Among 8 crystals that contain tellurium, which one reaches an elastic constant C12 of 42.3 GPa, to within 1.0 GPa? Candidates are calculated one by one with Stillinger-Weber in LAMMPS.

The following table shows the volume per atom of the candidates, as obtained in earlier calculations.

| candidate | volume per atom (Å³) |
|---|---|
| Cd8Te3Se4S (R3m) | 29.6 |
| Zn5Te2Se3 (R3m) | 25.1 |
| Zn3Te2Se (I-4m2) | 26.5 |
| Zn2TeSe (R3m) | 25.6 |
| Hg4Te2SeS (R3m) | 29.9 |
| Hg8Te2Se3S3 (P3m1) | 28.1 |
| Cd3Hg2Te3Se2 (R3m) | 31.4 |
| Zn5HgTe5Se (P3m1) | 28.2 |

Among crystals that contain tellurium, the volume per atom and the elastic constant C12 have mostly moved in opposite directions in earlier results: where the volume per atom is larger, the elastic constant C12 is usually lower. The search uses this as a guide.

Starting with Cd8Te3Se4S, the elastic constant C12 is 31.6 GPa.

Below target. The next choice is Hg8Te2Se3S3, with a smaller volume per atom of 28.1 Å³, giving 41.4 GPa.

With this, the crystal that meets the target of 42.3 GPa is found, and the search ends.